**Target density within a set of crystals of space group Ama2**

We look for a crystal among 9 crystals of space group Ama2 with a density of 7.787 g/cm³, to within 0.400 g/cm³. Each run covers one candidate, with PBE in Quantum ESPRESSO 7.5. Known mean atomic masses of the candidates:

| candidate | mean atomic mass (u) |
|---|---|
| Sr2SnS4 | 60.3 |
| ReW2Mo | 162.5 |
| Ba2SnS4 | 74.5 |
| MnFeNiPd | 69.0 |
| NbV2Al | 55.4 |
| SnPb2S4 | 94.5 |
| Ca2SnS4 | 46.7 |
| KNbCu2Se4 | 71.9 |
| HfWN2 | 97.6 |

Earlier results for crystals of space group Ama2 show that those with a higher mean atomic mass mostly have a higher density. This guides the choice. We start with HfWN2. Its density comes out as 14.666 g/cm³. Above target. The next candidate, Ca2SnS4, has a lower mean atomic mass of 46.7 u and gives 3.099 g/cm³. A straight line through the last two results meets the target at a mean atomic mass of about 67.3 u, so we calculate MnFeNiPd, the nearest remaining at 69.0 u, and get 8.659 g/cm³. The last two results, joined by a straight line, point to a mean atomic mass near 65.5 u. Among those left, Sr2SnS4 at 60.3 u is closest, and it gives 3.611 g/cm³. With all four runs done, the search has not reached its target of 7.787 g/cm³. The mean atomic mass sought should fall between 60.3 u and 69.0 u, as the results and the search rule indicate, but the untried candidates all lie outside that range. The closest value, 8.659 g/cm³, belongs to MnFeNiPd.